This section looks for the biaxial strain in the (100) plane that gives ZrTiN2 (P4/mmm) a volume per atom of 10.972 Å³, allowing a tolerance of 0.020 Å³. The calculations were carried out with PBEsol in Quantum ESPRESSO 7.5. It should be said that runs could only be carried out at 0, +0.75, +1.5 and +2.25 %, and no intermediate settings were considered.

Starting at 0 % gives a value of 10.687 Å³. It is known that stretching a crystal usually gives it more volume. As the result up to this point was too low, this pointed towards +0.75 %, which gave 10.796 Å³. A linear estimate based on the last two runs gives about +1.96 %. The nearest available setting is +2.25 %, and there the result is 11.015 Å³. The results at +0.75 % and +2.25 % are on either side of the target, so +1.5 % was chosen next. This gives 10.905 Å³. Although 10.972 Å³ falls between the results for the adjacent settings +1.5 % and +2.25 %, neither result is within the tolerance, so no suitable setting was found. The best available is +2.25 %, which gives 11.015 Å³. A linear estimate between the two places the target at about +1.96 %.